## Setting the biaxial strain in the (100) plane for a target volume per atom in ZrPtS4 (P2/m)

Which biaxial strain in the (100) plane brings the volume per atom of ZrPtS4 (P2/m) to 19.423 Å³, give or take 0.040 Å³? Runs with PBE+D3(BJ) in GPAW settle it. The available runs cover -3, -2, -1 and 0 % and nothing in between.

Starting from 0 %, the calculation gives 19.636 Å³. The value so far is too high. Since stretching a crystal usually gives it more volume, the next setting to try is -2 %, which gives 19.163 Å³. A linear estimate from the last two results points to about -0.9 %. We run the nearest available setting, -1 %, and get 19.404 Å³. With 19.404 Å³ at -1 %, the target is reached, after three runs.